### Screening crystals that contain oxygen by band gap

Among 12 crystals that contain oxygen, we seek one with a band gap of 2.38 eV within 0.08 eV. The calculations use mTASK as implemented in VASP, one candidate at a time. We used structures relaxed previously with HSE06. Each candidate is listed with its known mean atomic mass.

```json
[
  {"candidate": "SrNb6O16", "structure": "Amm2", "mean atomic mass (u)": 39.2},
  {"candidate": "ZnSnO3", "structure": "R-3", "mean atomic mass (u)": 46.4},
  {"candidate": "BaZrAl2O6", "structure": "R32", "mean atomic mass (u)": 37.9},
  {"candidate": "MgMnW2O8", "structure": "P2", "mean atomic mass (u)": 47.9},
  {"candidate": "BaTiO3", "structure": "Amm2", "mean atomic mass (u)": 46.6},
  {"candidate": "MgMnW2O8", "structure": "P-1", "mean atomic mass (u)": 47.9},
  {"candidate": "CuScO2", "structure": "R-3m", "mean atomic mass (u)": 35.1},
  {"candidate": "NaTaO3", "structure": "cubic perovskite", "mean atomic mass (u)": 50.4},
  {"candidate": "ZnCdSn2O6", "structure": "R3", "mean atomic mass (u)": 51.1},
  {"candidate": "WO3", "structure": "P6/mmm", "mean atomic mass (u)": 58.0},
  {"candidate": "CdSnO3", "structure": "R3c", "mean atomic mass (u)": 55.8},
  {"candidate": "LiScO2", "structure": "R-3m", "mean atomic mass (u)": 21.0}
]
```

The choice of candidates follows a trend in earlier results for crystals that contain oxygen. There, a higher mean atomic mass mostly comes with a smaller band gap.

The first candidate is SrNb6O16. Its band gap comes out as 2.86 eV.

The result is too high. We therefore pick a crystal with a higher mean atomic mass: ZnSnO3, at 46.4 u. It gives 3.24 eV.

ZnSnO3 departs from the expected trend. Its result lies further from the target. Other factors besides the mean atomic mass must matter. Since the value is above the target, we try CdSnO3, with a higher mean atomic mass of 55.8 u. This gives 2.41 eV.

It matches 2.38 eV within the tolerance. The search ends after three runs.